Locating the biaxial strain in the (111) plane at which GaIn4CuS8 (F-43m) reaches a target in-plane stress

The target is an in-plane stress of -2.841 GPa for GaIn4CuS8 (F-43m), with a tolerance of 0.300 GPa. We vary the biaxial strain in the (111) plane and calculate each setting with PBE in GPAW. The choice is limited to -2, -1, +1 and +2 %. Runs at other settings are not possible.

The first run, at +1 %, gives 1.291 GPa. The result so far is too high, and more stretching needs more tensile stress. On that basis the search continues with -1 %, which returns -1.389 GPa. A straight line through the last two runs reaches the target at about -2.1 %. The nearest available setting is -2 %, which gives -2.872 GPa. With this result inside the tolerance, the search is complete. It took three runs in total.